### Finding the pressure that gives Sc3GaO6 (R-3) a chosen birefringence

What pressure gives Sc3GaO6 (R-3) a birefringence of -0.120, within 0.001? PBE calculations in VASP provide the answer. The choice is limited to 0, 3, 6 and 12 GPa, since runs are possible only there.

The search starts at 0 GPa, which gives -0.110.

At the first setting, which lies at one end of those available, the value is too high. It follows that the next candidate is 3 GPa. This run gives -0.113.

A straight line through the last two runs reaches the target at about 10.0 GPa. The nearest available setting, 12 GPa, gives -0.120.

This is within the tolerance, so the search ends after three runs.